**Selecting one of the crystals that contain lithium by its band gap**

Among 12 crystals that contain lithium, we seek one whose band gap is 2.235 eV, to within 0.100 eV. Each candidate is calculated in turn with LDA, using GPAW. The structures on which these results rest had been relaxed with PBE+D3(BJ) beforehand.

The table below gives the mean atomic mass of every candidate, which is known beforehand.

<table>
<tr><th>candidate</th><th>structure</th><th>mean atomic mass (u)</th></tr>
<tr><td>LiAlNCl</td><td>R3m</td><td>21</td></tr>
<tr><td>LiH2N</td><td>Pccn</td><td>6</td></tr>
<tr><td>LiAuICl</td><td>Pmm2</td><td>92</td></tr>
<tr><td>LiNbSb2O6</td><td>P4mm</td><td>44</td></tr>
<tr><td>LiInPCl</td><td>R3m</td><td>47</td></tr>
<tr><td>LiInNCl</td><td>R3m</td><td>43</td></tr>
<tr><td>LiGaS2</td><td>P-4m2</td><td>35</td></tr>
<tr><td>Li2P3</td><td>C2/m</td><td>21</td></tr>
<tr><td>LiH2N</td><td>I-4</td><td>6</td></tr>
<tr><td>LiGaNCl</td><td>R3m</td><td>32</td></tr>
<tr><td>LiInI2Br2</td><td>P2/m</td><td>89</td></tr>
<tr><td>Li3AuH4O4</td><td>Cm</td><td>24</td></tr>
</table>

The choice is guided by a tendency seen in earlier results for crystals that contain lithium: a higher mean atomic mass mostly goes with a smaller band gap. The search starts at LiInNCl, whose calculated band gap is 1.024 eV. Since the value is too low, the next candidate should have a lower mean atomic mass. We choose LiAlNCl (21 u), which gives 4.139 eV. A linear estimate from the last two results places the target near a mean atomic mass of 34 u. The closest remaining candidate is LiGaS2, with 35 u. It yields 1.228 eV. Assuming a straight-line relation between the last two results, we arrive at a mean atomic mass of about 30 u. Taking LiGaNCl, at 32 u the nearest remaining, we find 2.263 eV. The value is within the tolerance of the target, and this crystal is the one sought.